For Ga3InO6 (Cm), we need the biaxial strain in the (010) plane at which its minimum direct gap comes to 1.722 eV within 0.010 eV. We find it with PBEsol runs in VASP 6.6.1. The available settings are -1, 0, +1 and +2 %, and runs are limited to these.

The first run, at 0 %, gives 1.875 eV. The value is above the target. With only one point, the direction is unclear, so we try +2 % and get 1.729 eV. That is close enough to the target of 1.722 eV, and the search stops here.